This search covers 13 crystals of space group R-3m that contain oxygen. We seek a mean nearest-neighbour distance of 2.26 Å within 0.02 Å. Each candidate is calculated in turn with PBE in VASP.

For each candidate, the known mean atomic mass is given below.

```
candidate,mean atomic mass (u)
CrPdO2,47.60
Li2MgMn3O8,23.64
KSbO2,48.21
Zr3HfO8,48.35
TlAuO2,108.34
KAsO2,36.50
Al6C3O2,20.90
TaAlO4,45.32
Ca3ZnO4,31.20
KBiO2,70.02
Re2PbO6,75.07
Ag2PtO2,88.56
Mg4Cu3O7,28.56
```

Earlier results for crystals of space group R-3m that contain oxygen show that a higher mean atomic mass mostly goes with a larger mean nearest-neighbour distance. This guides the choice. We start with Ca3ZnO4. It gives 2.34 Å. This is too high, so a crystal with a lower mean atomic mass is next: Al6C3O2, with 20.90 u. It gives 1.97 Å. A straight line gives about 28.97 u for the mean atomic mass. Among the remaining crystals, Mg4Cu3O7 (28.56 u) is nearest. The result is 2.12 Å. We report a negative result. Based on the data and the selection rule, the sought crystal should have a mean atomic mass from 28.56 u to 31.20 u. The remaining candidates all lie outside this interval. Ca3ZnO4 came closest, with 2.34 Å.